Searching crystals that contain strontium for a given minimum direct gap

Of 15 crystals that contain strontium, one is sought whose minimum direct gap is 2.250 eV, within 0.100 eV. Runs use rVV10 in the unnamed plane-wave code, one candidate after another. The formation energy of every candidate is already known from earlier calculations. The values are these.

```
candidate,formation energy (eV/atom)
SrCdPF (P4/nmm),-1.89
BaSrZrSnO6 (F-43m),-2.96
SrZrSnPbO6 (F-43m),-2.52
Sr2TiSnO6 (P4/mmm),-2.86
Sr2ZrHfO6 (Amm2),-3.50
SrCaZrSnO6 (F-43m),-2.87
SrSnO2 (Cmc2_1),-2.15
Sr2NbBiO6 (Pmm2),-2.56
SrSnBr4 (P4/nmm),-1.61
Sr2GeSnF8 (P4mm),-3.19
Sr2HfSnO6 (P4/mmm),-2.95
SrAlSiH (P3m1),-0.47
Sr2TaBiO6 (Pmm2),-2.61
Sr2HfTiO6 (Amm2),-3.44
SrSnO2 (P4mm),-2.11
```

Among crystals that contain strontium, a higher formation energy has mostly gone with a smaller minimum direct gap in earlier results. The search uses this as a guide, within crystals that contain strontium.

First candidate: Sr2HfTiO6. It gives 3.044 eV.

Since the value is too high, Sr2TiSnO6 is chosen for its higher formation energy of -2.86 eV/atom. Its result is 2.298 eV.

This is the crystal that was looked for, so the search ends here.